Which of 13 films with (111) faces has a surface energy of 3.195 J/m², within 0.070 J/m²? To answer this, candidates are calculated one after another using PBEsol in Quantum ESPRESSO.

Earlier calculations give the following values of mean nearest-neighbour distance for the candidates.

```
candidate   crystal structure    film  mean nearest-neighbour distance (Å)
Li2S(111)        antifluorite   6.6 Å                               2.4153
La(111)                   fcc  11.8 Å                               3.5179
Cu3Pt(111)         Cu3Au type   4.2 Å                               2.5265
La3Mg(111)         Cu3Au type  11.6 Å                               3.4334
Al3Cu(111)         Cu3Au type  11.2 Å                               2.6608
Fe(111)                   bcc   7.2 Å                               2.3476
FeCo3(111)         Cu3Au type   8.0 Å                               2.4241
AlCo3(111)         Cu3Au type   6.1 Å                               2.4550
Mn3Ge(111)         Cu3Au type   8.3 Å                               2.4806
Fe3Ge(111)         Cu3Au type   6.2 Å                               2.4901
AgAu3(111)         Cu3Au type   4.7 Å                               2.8701
ScIr3(111)         Cu3Au type   6.7 Å                               2.6903
FeNi3(111)         Cu3Au type   4.0 Å                               2.3877
```

In earlier work on films with (111) faces, those with a larger mean nearest-neighbour distance were mostly found to have a lower surface energy. Candidates are picked with this in mind.

First to be calculated is ScIr3(111), with a surface energy of 2.362 J/m².

With the value below the target, a candidate with a smaller mean nearest-neighbour distance is needed, and Fe(111) (2.3476 Å) gives 3.209 J/m².

This meets the target of 3.195 J/m² to within tolerance, and the search among the crystals ends.